Which strain along [100] under uniaxial stress gives Al2Ga2B3As7 (I-4m2) a volume per atom of 18.723 Å³? The tolerance is 0.030 Å³. Runs with PBEsol in VASP 6.6.1 settle this. The permitted settings are -2.4, -1.2, 0, +1.2 and +2.4 %. Runs at other settings are not possible.

A first calculation at 0 % yields 18.591 Å³. The result up to now is too low. The relevant fact is that stretching a crystal usually gives it more volume. This points toward +1.2 %. At +1.2 % the value is 18.725 Å³.

This meets the target. The answer is +1.2 %, with a value of 18.725 Å³. The search took two runs. By interpolation, the value of 18.723 Å³ lies at about +1.18 %.